Among 14 crystals that contain scandium, we looked for an effective electron mass of 0.292 mₑ to within 0.020 mₑ, calculating one candidate at a time with PBE in FLEUR. We did not relax the structures again. They had been relaxed earlier with PBEsol. Earlier calculations had given the band gap for every candidate, as shown in the following table.

| candidate | structure | band gap (eV) |
|---|---|---|
| YSc2InN4 | I4/mmm | 0.7 |
| ScInBN3 | P3m1 | 1.2 |
| ScInBi2O6 | R-3 | 2.7 |
| Y2ScInN4 | Cm | 1.0 |
| YSc2AlN4 | I4/mmm | 0.4 |
| ScInO3 | R3c | 2.9 |
| ScAlN2 | P-4m2 | 2.2 |
| LuScO3 | I4/mcm | 0.7 |
| YSc2GaN4 | I4/mmm | 0.5 |
| ScInN2 | P2/m | 1.6 |
| YSc2Al3N6 | C2/m | 0.7 |
| YSc2InN4 | I-4m2 | 0.8 |
| Sc3Ga2InN6 | P2/m | 1.2 |
| Y2ScAlN4 | P-42m | 0.9 |

Earlier results had shown that, for crystals that contain scandium, the band gap and effective electron mass mostly rise together, a larger band gap going with a larger effective electron mass. This informed the choice. The search began with ScAlN2. Its effective electron mass was 0.636 mₑ. Too high. The next candidate, ScInBN3, had a smaller band gap of 1.2 eV and came out at 0.389 mₑ. Following a straight line through the last two points, we aimed for a band gap of about 0.8 eV. The nearest remaining crystal, YSc2InN4 (I-4m2) at 0.8 eV, gave 0.298 mₑ. That matched the target of 0.292 mₑ, and no further crystals were checked.